Tuning the density of Mn2FeNi (P4/mmm) by biaxial strain in the (100) plane

For Mn2FeNi (P4/mmm), we look for the biaxial strain in the (100) plane that gives a density of 8.375 g/cm³, accepting a deviation of 0.006 g/cm³. The runs are done with VASP 6.6.1 at the PBEsol level. Each run must use one of the settings -2.25, -1.5, -0.75 and 0 %. Other settings are not available.

At 0 %, the first calculation gives 8.294 g/cm³.

Known from physics: stretching a crystal usually lowers its density. With the current value too low, the search moves to -1.5 % and obtains 8.376 g/cm³.

The target is reached within the tolerance after two runs, and the search is complete.

By interpolation between the runs, the setting for exactly 8.375 g/cm³ is about -1.482 %.